Using VASP with PBEsol, the search determines the pressure at which the volume per atom of MgCdTe2 (P3m1) equals 29.107 Å³, within a tolerance of 0.200 Å³. Calculations are limited to a fixed set of settings, namely 0, 2, 4 and 8 GPa.

The search begins at 0 GPa, where the calculation gives 33.828 Å³. It is known that pressure lowers the volume per atom. With the value so far too high, the workflow continues on the side this indicates and calculates 2 GPa, which yields 32.289 Å³. Drawing a straight line through the two most recent results puts the target near 6.1 GPa, so the next run uses the closest available setting, 8 GPa, and obtains 29.151 Å³. The value is close enough to the target, and the workflow ends the search at this point.